Target: a minimum direct gap of 4.91 eV, within 0.20 eV. Candidates: 10 crystals with the rock-salt structure. Method: PBE+D3(BJ) in CP2K, one candidate per run. Each candidate has a formation energy from earlier calculations. These are listed below.

```
candidate  formation energy (eV/atom)
NaF                           −2.7933
BaO                           −2.6091
RbCl                          −2.1432
RbH                           −0.2380
LiF                           −3.0425
NaH                           −0.2674
CsH                           −0.2262
RbBr                          −2.0112
KH                            −0.2756
KF                            −2.8191
```

The search is guided by earlier results for crystals with the rock-salt structure, in which a higher formation energy mostly came with a smaller minimum direct gap.

The first candidate is RbH. Its minimum direct gap comes out as 2.91 eV. The value is too low. The candidate RbBr has a lower formation energy, −2.0112 eV/atom, and its result is 4.25 eV. Fitting a straight line to the last two points places the target near a formation energy of −2.8846 eV/atom. KF, with −2.8191 eV/atom, is nearest among those left and yields 6.14 eV. The last two results define a straight line that reaches the target at a formation energy of about −2.2933 eV/atom. The next candidate, RbCl (−2.1432 eV/atom), gives 4.89 eV. With 4.89 eV, RbCl meets the target. The search ends after four runs.